For MoSbP (Cmc2_1), the biaxial strain in the (100) plane is sought that yields a mean nearest-neighbour distance of 2.492 Å, with a tolerance of 0.001 Å. Answers are obtained from PBEsol calculations carried out with CP2K. The set of settings at which runs were possible comprises -2.4, -1.6, -0.8 and 0 % and no others.

The first run, at 0 %, gives 2.506 Å. The value obtained so far is too high. Since stretching a crystal usually moves its atoms apart, the next run used -1.6 %, which gave 2.493 Å. This falls within the tolerance, and the search is accordingly concluded.